AlGaCO (P3m1): pressure required for a target lattice parameter a

Runs with PBEsol in Quantum ESPRESSO are used to locate the pressure at which the lattice parameter a of AlGaCO (P3m1) equals 3.2032 Å, within 0.0040 Å. Runs can be set up at 0, 5, 10, 15 and 20 GPa. Intermediate settings are not possible.

At 20 GPa the first run gives 3.1914 Å. Current value: too low. Since pressure usually shortens the lattice parameters, the next setting is 15 GPa. Result: 3.2100 Å. 15 GPa and 20 GPa are adjacent settings. The target 3.2032 Å lies between their results, but neither is within tolerance. Closest: 15 GPa, with 3.2100 Å. Linear interpolation between the two reaches the target at about 16.8 GPa.